We look among 11 crystals that contain silicon for one whose minimum direct gap equals 3.27 eV to within 0.20 eV. Each candidate in turn receives an r2SCAN calculation in the unnamed code. Each candidate comes with a known mean atomic mass, listed here.

```json
[
  {"candidate": "Si3Ge (P-4m2)", "mean atomic mass (u)": 39.2},
  {"candidate": "ZrSi3O8 (P-4m2)", "mean atomic mass (u)": 25.3},
  {"candidate": "ZrSiO4 (F-43m)", "mean atomic mass (u)": 30.6},
  {"candidate": "SiCO4 (P-6m2)", "mean atomic mass (u)": 17.3},
  {"candidate": "Si5GeSn2 (Cmm2)", "mean atomic mass (u)": 56.3},
  {"candidate": "ZnSiP2 (I-42d)", "mean atomic mass (u)": 38.9},
  {"candidate": "Ca2TiSiO6 (Fm-3m)", "mean atomic mass (u)": 25.2},
  {"candidate": "TiSiO4 (P2_1)", "mean atomic mass (u)": 23.3},
  {"candidate": "GaInSiGeO7 (P1)", "mean atomic mass (u)": 36.1},
  {"candidate": "YInSiGeO7 (P1)", "mean atomic mass (u)": 37.9},
  {"candidate": "Mg3ZnSi2O8 (R-3m)", "mean atomic mass (u)": 23.0}
]
```

The choice of the next candidate follows a trend seen in earlier results for crystals that contain silicon: a higher mean atomic mass mostly comes with a smaller minimum direct gap.

A first calculation, for ZrSi3O8, returns 5.25 eV.

Too high a value calls for a higher mean atomic mass. With 37.9 u, YInSiGeO7 fits, and its calculation yields 4.01 eV.

The value lies above the target. We therefore choose Si3Ge, with a higher mean atomic mass of 39.2 u, and obtain 0.85 eV.

We are below the target and move to ZnSiP2, whose mean atomic mass of 38.9 u is lower. This gives 1.56 eV.

After four runs, the search ends without a match. The results so far, together with the rule that guides the search, place the wanted crystal at a mean atomic mass between 37.9 u and 38.9 u, but none of the untried candidates falls in that range. The closest result belongs to YInSiGeO7, at 4.01 eV.